To find which of 9 crystals that contain lead has a minimum direct gap of 4.55 eV within 0.20 eV, I calculated the minimum direct gap for one candidate at a time with GLLB-SC in GPAW. Before these calculations, the structures had been relaxed with a different method, PBE. The mean atomic mass is already known for every candidate, as listed below.

```
candidate   structure  mean atomic mass (u)
ZrHfPb2O6      P4/mmm                  78.0
Pb2TeSe          P3m1                 155.2
KPbCO3F         P-6m2                  46.5
Sn2PbTe2Se     P2_1/m                 129.8
Ga2PbO4            Cc                  58.7
SrTi2PbO6      P4/mmm                  48.7
Pb2TeS             Pm                 143.5
HfPbS3           Pnma                  96.4
ZrAl2PbO6         R32                  44.8
```

For crystals that contain lead, previous results suggest that the mean atomic mass and the minimum direct gap tend to move in opposite directions. So a candidate with a higher mean atomic mass is likely to have a smaller minimum direct gap. The first candidate is Ga2PbO4, and its minimum direct gap comes out at 5.75 eV. That is too high, so the next candidate should have a higher mean atomic mass: HfPbS3, with 96.4 u. It gives 2.61 eV. The linear estimate through the last two runs is a mean atomic mass near 73.1 u. The best match left is ZrHfPb2O6, with 78.0 u, giving 4.68 eV. So this crystal is the one, found after three runs.